The density of TaAl3 (I4/mmm) is to be brought to 6.769 g/cm³, within 0.009 g/cm³, by varying the strain along [001] under uniaxial stress. Each run is a PBE calculation in VASP. The accessible settings are limited to -2, -1, 0, +1 and +2 %.

At 0 % the first run gives 6.819 g/cm³.
So far the value is too high, and stretching a crystal usually lowers its density. Hence the next run uses +2 %. Result: 6.725 g/cm³.
Drawing a straight line through the last two results puts the target near +1.1 %. The run at +1 %, the nearest setting, gives 6.772 g/cm³.
This matches the target of 6.769 g/cm³ within the tolerance, so the search ends after three runs.

Summary of all runs, in chronological order:

```json
[
  {"strain (%)": 0, "density (g/cm³)": 6.819},
  {"strain (%)": 2, "density (g/cm³)": 6.725},
  {"strain (%)": 1, "density (g/cm³)": 6.772}
]
```